For VGaS4 (Cmcm), we vary the biaxial strain in the (001) plane until the band gap matches 0.26 eV to within 0.01 eV, calculated with PBEsol in GPAW 26.7.0. The accessible settings are restricted to -1.6, -0.8, 0, +0.8 and +1.6 %.

Starting from +1.6 %, the calculation gives 0.49 eV.

The opening run at the edge of the range produced a value that is too high. With one side excluded, the search continues at 0 %, which yields 0.38 eV.

Linear estimation from the two latest runs gives about -1.75 %. The nearest available setting is -1.6 %, which returns 0.25 eV.

This value falls inside the tolerance, which concludes the search.